## Adjusting the biaxial strain in the (0001) plane to reach a target in-plane stress in HfSiC2 (R3m)

The question was at which biaxial strain in the (0001) plane the in-plane stress of HfSiC2 (R3m) comes to -7.897 GPa, within 0.700 GPa. I answered it by calculations with PBEsol in VASP 6.6.1. As it stands, we can compute results at -2, -1, +1 and +2 % and at no other settings.

The starting point was +2 %, where the result was 6.237 GPa. With the result too high, I relied on the fact that more stretching needs more tensile stress. That points towards +1 %, which gave 3.252 GPa. A linear estimate based on the last two runs gives about -2.7 %, so I took the nearest available setting, -2 %. It gave -7.426 GPa. With this result the target is met within the tolerance, after three runs.

The following table summarises each run in turn, from first to last.

```
strain (%),in-plane stress (GPa)
2,6.237
1,3.252
-2,-7.426
```